## The share of Mg replaced by Zn required for a chosen Debye temperature in MgO (rock salt)

At which share of Mg replaced by Zn does the Debye temperature of MgO (rock salt) come to 937.8 K, to within 20.0 K? We answer this question with PET-OMAD-S calculations in UPET. Only the settings 0, 25, 50, 75 and 100 % may be used for runs. Intermediate values are not accessible.

A first calculation at 100 % gives a value of 500.2 K. The first run was placed at one end of the range of settings, and its result came out too low. Only settings on one side are left to try, so the search moves to 50 %, which gives 678.8 K.

We have moved the right way but have not yet gone far enough. A run at 25 % gives 788.6 K. The change was in the right sense but too small. The next run is therefore made further on, at 0 %, and gives 928.4 K. This value is close enough to 937.8 K, and the search is complete after four runs.